We asked at which biaxial strain in the (001) plane the density of W2MoO9 (Cmmm) reaches 5.484 g/cm³, to within 0.020 g/cm³, and answered this with PBEsol calculations in VASP. Only the settings -1.6, -0.8, 0, +0.8 and +1.6 % are accessible in these calculations.

A first run at +0.8 % gives 5.515 g/cm³. Our value is too high. We know that stretching a crystal usually lowers its density, so the next setting to try is +1.6 %, and it yields 5.433 g/cm³. The search ends without a setting that satisfies the tolerance. Although the target of 5.484 g/cm³ falls between the results at +0.8 % and +1.6 %, both miss it by more than the tolerance. The nearer result is that of +0.8 %, at 5.515 g/cm³, and interpolating linearly gives about +1.10 %.